Finding the biaxial strain in the (001) plane at which AlP (zinc blende) reaches a target birefringence

Calculations with PBEsol in VASP are used to find the biaxial strain in the (001) plane at which the birefringence of AlP (zinc blende) equals 0.037 to within 0.004. Only the settings -2, -1, 0, +1 and +2 % were available for the runs.

The first run, at 0 %, gives 0.000.

One run does not reveal in which direction a higher value lies, so a second run is made at +1 %. The result is -0.019.

According to a linear estimate from the last two runs, the target lies near -1.9 %. The closest available setting, -2 %, gives 0.038.

This is within the tolerance, so the search ends here.